We looked for the strain along [100] under uniaxial stress at which the mean nearest-neighbour distance of HfCd2Cu4SnS8 (Amm2) comes to 2.3329 Å, allowing a tolerance of 0.0004 Å. Each run used PBEsol in GPAW 26.7.0. Calculations are available only at the following settings: -1.6, -0.8, 0, +0.8 and +1.6 %.

Starting from 0 %, the first result is 2.3351 Å.

The value so far is too high. Since stretching a crystal usually moves its atoms apart, the next setting to try is -1.6 %, which gives 2.3309 Å.

A straight line through the last two runs reaches the target at about -0.84 %. The nearest available setting is -0.8 %, which gives 2.3331 Å.

This is within the tolerance of the target, so the search stops here after three runs.

The following table gathers the runs described above, listed in the sequence in which they were made.

| strain (%) | mean nearest-neighbour distance (Å) |
|---|---|
| 0 | 2.3351 |
| -1.6 | 2.3309 |
| -0.8 | 2.3331 |